One of 13 crystals of four elements is to be identified whose band gap comes to 1.30 eV, within 0.03 eV. The candidates are calculated in turn with GLLB-SC in GPAW. The geometries on which these values rest were obtained by relaxation with rev-vdW-DF2. The table below gives the known mean atomic mass of every candidate.

```
candidate    structure  mean atomic mass (u)
Zr3Hf2Se3S7       P3m1                  72.8
Ge4TeSeS2           Cm                  70.2
GeBi2Sb2Te7       P3m1                 135.6
Sn4AsClF4           Cm                  66.1
GeBi3SbSe7        P3m1                 114.5
GeSnTeSe        P2_1/m                  99.5
GeSnBi4Te8        C2/m                 146.3
W3MoTe3Se5        P3m1                 118.8
Mo4Te2Se3S3         Pm                  81.0
CdMoTeO6       P-42_1m                  48.0
Ge3PbSe3S           Pm                  86.8
HfSn2SeS5         P3m1                  72.8
Mo4TeSe4S3          Pm                  77.0
```

In earlier results for crystals of four elements, the mean atomic mass and the band gap mostly move in opposite directions, a higher mean atomic mass corresponding to a smaller band gap. This trend directs the search. Zr3Hf2Se3S7 is calculated first and gives 1.15 eV. The result falls short of the target. The next candidate is therefore Ge4TeSeS2, whose mean atomic mass is lower at 70.2 u. Its result is 1.31 eV. Since this crystal matches the target of 1.30 eV, the search concludes with it.